Matching a wanted density across crystals of space group F-43m that contain oxygen

Calculations with PBE in VASP, one candidate at a time, look for a density of 1.817 g/cm³ within 0.200 g/cm³ among 15 crystals of space group F-43m that contain oxygen. The candidates with their known mean atomic mass:

```
candidate,mean atomic mass (u)
CaZrSnPbO6,55.32
SrLaTlWO6,71.07
BaSrTbTaO6,66.08
CaHfSnPbO6,64.05
LaTiAlPbO6,51.70
MnFe5O8,33.01
CaTiSnPbO6,50.98
SrMgTaAlO6,41.59
LaNbAlPbO6,56.20
MoBrO,63.95
SrFeRuPbO6,54.77
CsLiCrO4,36.55
Mn3O4,32.69
Be4TeO7,22.97
TiSiO4,23.32
```

The search is guided by earlier results for crystals of space group F-43m that contain oxygen: where the mean atomic mass is higher, the density is mostly higher as well. Candidate 1 is BaSrTbTaO6, with a density of 7.134 g/cm³. The result is too high, which points to a lower mean atomic mass. The next candidate is therefore TiSiO4, with a mean atomic mass of 23.32 u, and it gives 1.850 g/cm³. Match found after two runs: this crystal meets 1.817 g/cm³ within tolerance.